Among 10 crystals that contain nitrogen, we search for one with an estimated Vickers hardness of 4.1 GPa within 0.6 GPa, calculating each candidate separately with PBEsol in the unnamed code. From earlier calculations we already have the bulk modulus for every candidate:

| candidate | bulk modulus (GPa) |
|---|---|
| GaIn3As2N2 (P-4m2) | 87 |
| Al5AsN4 (I-4) | 160 |
| Ga3In2N5 (I-4m2) | 164 |
| Al2Ga3BN6 (P3m1) | 213 |
| Al2Ga4P5N (C2) | 96 |
| Ge3N4 (I-43d) | 188 |
| AlIn3As3N (P3m1) | 68 |
| In4PN3 (P-43m) | 110 |
| Ge2SnN4 (Imma) | 206 |
| AlIn3P3N (P3m1) | 80 |

Since earlier results for crystals that contain nitrogen show that a higher bulk modulus mostly comes with a higher estimated Vickers hardness, the bulk modulus serves as a guide.

1. We begin with Ge3N4 and obtain 15.1 GPa.
2. Too high, then. Next is GaIn3As2N2, whose bulk modulus of 87 GPa is lower, and it yields 3.7 GPa.

Here we have found the crystal in question, and no further run is needed.